We searched 15 sheets that contain sulfur for one with an ionisation energy of 7.39 eV, within 0.08 eV, calculating the ionisation energy of each candidate in turn with PBE0@PBE in GPAW. All structures used here had first been relaxed with PBE+D3(BJ).

Earlier calculations had given the band gap for every candidate. The values were as follows.

<table>
<tr><th>candidate</th><th>form</th><th>band gap (eV)</th></tr>
<tr><td>Hf3Se2S4</td><td>2 layers</td><td>2.17</td></tr>
<tr><td>SnS2</td><td>5 layers</td><td>2.89</td></tr>
<tr><td>TaIrS4</td><td>single layer</td><td>1.97</td></tr>
<tr><td>SbAsTe2S</td><td>2 layers</td><td>1.37</td></tr>
<tr><td>In8Te2Se5S</td><td>single layer</td><td>2.93</td></tr>
<tr><td>HfS2</td><td>single layer</td><td>2.80</td></tr>
<tr><td>In3Se2S</td><td>single layer</td><td>3.07</td></tr>
<tr><td>Bi4Se3S3</td><td>2 layers</td><td>1.60</td></tr>
<tr><td>P2S3</td><td>single layer</td><td>3.95</td></tr>
<tr><td>MoS2</td><td>3 layers</td><td>2.17</td></tr>
<tr><td>HfSeS</td><td>turned 180°, S over S</td><td>2.13</td></tr>
<tr><td>ZrHfSe2S2</td><td>2 layers</td><td>1.99</td></tr>
<tr><td>Mo2Se3S</td><td>2 layers</td><td>2.22</td></tr>
<tr><td>ZrHfSeS3</td><td>single layer</td><td>2.39</td></tr>
<tr><td>Hf2Se3S</td><td>3 layers</td><td>1.87</td></tr>
</table>

Previous results for sheets that contain sulfur pointed to a higher ionisation energy in those with a larger band gap, and this served as the guide for the search. First, Hf2Se3S was calculated, giving an ionisation energy of 6.37 eV. Since the value was too low, the next candidate had a larger band gap. This was SnS2, with a band gap of 2.89 eV, and it gave 7.56 eV. A straight line through the last two results put the target at a band gap of about 2.74 eV. Of the candidates left, HfS2 came nearest, at 2.80 eV, and it gave 7.24 eV. After three runs, the search was stopped. The results and the search rule placed the band gap of the wanted crystal between 2.80 eV and 2.89 eV, and no remaining candidate had a value there. Of the crystals computed, HfS2 came closest, with 7.24 eV against the target of 7.39 eV.